Calculations with PBEsol in Quantum ESPRESSO 7.5 are used to find the biaxial strain in the (001) plane at which the strain normal to the plane of YSc4AlN6 (P4mm) equals 1.65 % to within 0.20 %. No settings other than -2, -1, +1 and +2 % can be run.

Starting at +1 %, the result is -0.71 %. The result so far is too low, and a crystal that is stretched in a plane usually gets thinner across it. On that basis the search continues with -2 %, which returns 1.77 %. That meets the target of 1.65 % within the set tolerance, so no further runs are needed.